Screening crystals of space group Cm for a chosen minimum direct gap

With r2SCAN in the unnamed plane-wave code, the minimum direct gap of 9 crystals of space group Cm is calculated in turn to find one within 0.08 eV of 2.84 eV. Known values of mean nearest-neighbour distance from earlier calculations:

| candidate | mean nearest-neighbour distance (Å) |
|---|---|
| MgZn5S6 | 2.340 |
| MgCd5S6 | 2.505 |
| NbIn2SbO8 | 1.955 |
| AlGa3As2P2 | 2.389 |
| Sc2NbSbO8 | 1.941 |
| Al5BP6 | 2.208 |
| MgHg5S6 | 2.529 |
| AlIn2As2P | 2.464 |
| CaInAgSe3 | 2.634 |

In earlier results for crystals of space group Cm, mean nearest-neighbour distance and minimum direct gap mostly move in opposite directions, a larger mean nearest-neighbour distance coming with lower values of minimum direct gap. The next candidate is chosen accordingly.

First comes CaInAgSe3, which gives 0.79 eV.

Too low. Moving to a smaller mean nearest-neighbour distance, the next candidate is Al5BP6 (2.208 Å), which yields 1.90 eV.

That is too low, so a crystal with a smaller mean nearest-neighbour distance comes next: NbIn2SbO8, with 1.955 Å. It gives 2.79 eV.

Being close enough to 2.84 eV, this crystal ends the search.